To find the biaxial strain in the (001) plane that brings the strain normal to the plane of La3BePS4 (P-43m) to 2.36 % (within 0.20 %), I ran a series of PBEsol calculations with VASP 6.6.1. The choice is limited to -2, -1, +1 and +2 %, so any answer has to be one of those.

Starting at -1 %, the run gives 1.15 %. At this point the result is too low. The physics helps here: a crystal that is stretched in a plane usually gets thinner across it. So -2 % is the sensible next step, and it returns 2.34 %. The result is within the tolerance around the target, which ends the search after two runs.